Among 10 sheets that contain sulfur, one with an electron affinity of 4.722 eV (tolerance 0.070 eV) is sought. Each candidate is calculated in turn at the rev-vdW-DF2 level in VASP. Values of band gap for each candidate, from earlier calculations, are listed below.

| candidate | form | band gap (eV) |
|---|---|---|
| ZrSnS4 | single layer | 0.2 |
| Pt2SnS6 | single layer | 1.4 |
| Bi2S3 | 2 layers | 0.7 |
| Hg4TeSO8 | single layer | 2.1 |
| HfSn2S6 | single layer | 0.9 |
| CdSnP2S6 | single layer | 1.9 |
| Hf4Se3S5 | single layer | 0.8 |
| Pt3Se4S2 | single layer | 1.3 |
| W3Se4S2 | single layer | 1.7 |
| Ga3In3Se4S2 | 2 layers | 1.1 |

In earlier results for sheets that contain sulfur, band gap and electron affinity mostly change in opposite directions. Candidates are chosen accordingly.

Hf4Se3S5 is calculated first and gives 5.258 eV.

Above target. Next is Pt3Se4S2, with a larger band gap (1.3 eV). Result: 4.625 eV.

From a straight line through the two most recent results, the target lies at a band gap of about 1.2 eV. The next run is therefore Ga3In3Se4S2 (band gap 1.1 eV), giving 4.747 eV.

This is the required crystal. The search is complete after three runs.